The question was which of 12 crystals of four elements has a minimum direct gap of 3.0 eV, within 0.1 eV. We calculated the minimum direct gap for one candidate at a time with revPBE in SIESTA.

The table below lists the mean nearest-neighbour distance of each candidate, taken from earlier calculations.

\begin{tabular}{lrr}
\hline
candidate & structure & mean nearest-neighbour distance (Å) \\
\hline
LaTaSi2O8 & I-4m2 & 1.764 \\
Mg2ZnCdSe4 & Pm & 2.577 \\
HfTi2Pb3O9 & Cmmm & 2.132 \\
ZrTiPb2O6 & Fm-3m & 2.184 \\
Ti2SiPb3O9 & P4/mmm & 2.081 \\
CdSi2SnO7 & C2 & 1.748 \\
Ca2ZrSnO6 & P4/mmm & 2.227 \\
InAgPCl & P3m1 & 2.536 \\
CaTi2PbO6 & P4/mmm & 2.125 \\
ZrSnPb2O6 & P4/mmm & 2.263 \\
ZnBeCd2Se4 & Pm & 2.453 \\
BaCaTi2O6 & P4/mmm & 2.134 \\
\hline
\end{tabular}

Among crystals of four elements, a larger mean nearest-neighbour distance had mostly gone with a smaller minimum direct gap in earlier results, and we chose candidates accordingly.

For HfTi2Pb3O9, the first candidate, the result was 2.2 eV.

Too low. The next candidate, LaTaSi2O8, had a smaller mean nearest-neighbour distance of 1.764 Å and came out at 3.0 eV.

This crystal met 3.0 eV, which ended the search after two runs.